## Searching crystals that contain mercury for a target effective electron mass

Which of 16 crystals that contain mercury has an effective electron mass of 0.190 mₑ, within 0.010 mₑ? We calculate the effective electron mass candidate by candidate with mBJ in VASP. A relaxation with PBEsol precedes these calculations and fixes the structures. Before the search starts, we list the band gap of each candidate from earlier calculations.

```
candidate     structure  band gap (eV)
TiHgO3             R-3c          2.714
Mg2Zn3HgO6           C2          2.084
GaInHgTe4          Ama2          0.395
Mg2HgO3           P-3m1          1.823
Mg2CdHgTe4           Cm          1.776
MgZn3Hg2Te6          Cm          1.308
Cd2HgSe3          I-4m2          1.223
Lu4MgHgS8         F-43m          2.083
Zn3HgSeS3          P3m1          2.116
ZrHgCO             P3m1          1.411
Hg2Pb2Te2SeS       Pmm2          0.639
Mg3HgSe4          P-43m          2.377
HfHgCO             P3m1          1.299
Zn2HgTeSe2         P3m1          1.121
CdHg2Se3           Imm2          0.638
MgHg4S5           I-4m2          1.154
```

For crystals that contain mercury, earlier results link a larger band gap with a larger effective electron mass in most cases. The next choice relies on this. For ZrHgCO, the first candidate, we obtain an effective electron mass of 0.489 mₑ. Since the result is too high, we go to a smaller band gap: GaInHgTe4, at 0.395 eV, gives 0.186 mₑ. The result lies within the tolerance. We take this crystal as the answer and end the search.